The aim is to find the biaxial strain in the (0001) plane that brings the volume per atom of LiInTe2 (P3m1) to 34.311 Å³ with a tolerance of 0.050 Å³. Calculations are carried out at the PW91 level in VASP. Runs are available exclusively at 0, +0.75, +1.5 and +2.25 %, and no intermediate settings were examined.

The search begins at 0 %, where the value is 33.935 Å³.

The result to date is too low. It is established that stretching a crystal usually gives it more volume, so the search continues with +1.5 %, for which a value of 34.622 Å³ is obtained.

A linear estimate based on the last two runs places the target near +0.82 %. The closest setting available is +0.75 %, which yields 34.285 Å³.

This value meets the target within the tolerance, and no further calculations are required.

All calculations are summarised in the following table, in chronological order.

```
strain (%)  volume per atom (Å³)
0                         33.935
1.5                       34.622
0.75                      34.285
```